The task is to find, among 15 crystals of three elements, a crystal whose mean nearest-neighbour distance is 2.06 Å to within 0.04 Å. I run PBE calculations in VASP 6.6.1 for one candidate after another. The following list shows the mean atomic mass of all candidates, which is available before the search begins.

```
candidate,structure,mean atomic mass (u)
MnCdSe2,R3m,81
TaNbP2,C2/m,84
Co2NiRh,Pmm2,70
CaZn3O4,Amm2,38
MnCrSe2,P4/mmm,66
TaWSi4,Cmmm,80
RbAg3O2,P-3m1,74
Co2Ni3Si10,C2/m,38
RuGeS,Pmn2_1,69
Hg3Te2Se,Imm2,156
VInO4,Cmcm,38
TiNb2N3,P-3m1,46
Na3NbO8,I-42m,24
BaBiO3,C2/m,79
Ga3In4N7,R3m,55
```

Among crystals of three elements, a higher mean atomic mass mostly goes with a larger mean nearest-neighbour distance, as earlier results show. This tells me which candidate to try.

My first calculation is for Co2NiRh, and it gives 2.52 Å. The result lies above the target. Next I take Na3NbO8, with a lower mean atomic mass of 24 u, and obtain 1.77 Å. To bring the value up, I go to a crystal with a higher mean atomic mass: Ga3In4N7 (55 u). It gives 2.05 Å. That matches the target of 2.06 Å, and I stop after three runs.